Candidates: 13 crystals that contain molybdenum. Target: a formation energy of -0.738 eV/atom, within 0.080 eV/atom. Method AM05, code SIESTA, one candidate per run.

Previously calculated mean nearest-neighbour distance for each candidate:

```
candidate           mean nearest-neighbour distance (Å)
Ti3Mo3Si2C4 (P3m1)                                2.193
ZrHfTiMoSi8 (P2)                                  2.544
W2MoSe9 (P-3m1)                                   2.452
VMoH (Cm)                                         1.779
TiRuWMoO8 (Pm)                                    1.930
Li2ZrMoO6 (R3)                                    1.950
CrMoN2 (P-3m1)                                    2.053
HfMoSi (Pnma)                                     2.565
NbMo3 (P2/m)                                      2.728
NbMoN2 (P3m1)                                     2.182
TiMo3N2 (Imm2)                                    2.073
Tl4MoS4 (P-43m)                                   2.690
TiMo7 (P2/m)                                      2.699
```

Earlier results for crystals that contain molybdenum show that those with a larger mean nearest-neighbour distance mostly have a higher formation energy. This guides the choice. The first candidate is NbMo3, with a calculated formation energy of -0.075 eV/atom. Since the value is above the target, a candidate with a smaller mean nearest-neighbour distance follows: ZrHfTiMoSi8, at 2.544 Å. Result: -0.650 eV/atom. The result exceeds the target. Next is a crystal with a smaller mean nearest-neighbour distance, W2MoSe9 (2.452 Å), which gives 0.240 eV/atom. W2MoSe9 does not follow the rule of thumb: its result moved away from the target. Other factors besides mean nearest-neighbour distance play a part. Since the value is above the target, a candidate with a smaller mean nearest-neighbour distance follows: CrMoN2, at 2.053 Å. Result: -0.755 eV/atom. This is the crystal sought, and the search ends.